## How the strain along [001] under uniaxial stress sets the mean nearest-neighbour distance of AgAuPb3 (C2)

Our target is a mean nearest-neighbour distance of 2.913 Å for AgAuPb3 (C2), within 0.001 Å, and the setting to vary is the strain along [001] under uniaxial stress. Each run is an r2SCAN calculation in the unnamed plane-wave code. Only certain settings are open to the calculations here, namely -4.5, -3, -1.5 and 0 %.

The first run, at 0 %, gives 2.929 Å.

At this point the value is too high. It is well established that stretching a crystal usually moves its atoms apart, so -1.5 % is the sensible next step. It gives 2.921 Å.

Drawing a straight line through the two most recent results puts the target near -3.0 %. We run at -3 %, the closest setting on offer, and get 2.916 Å.

A linear estimate from the last two runs points to roughly -3.9 %, so the next run is at -4.5 %, the nearest available, giving 2.912 Å.

That is within the tolerance, so the search stops here.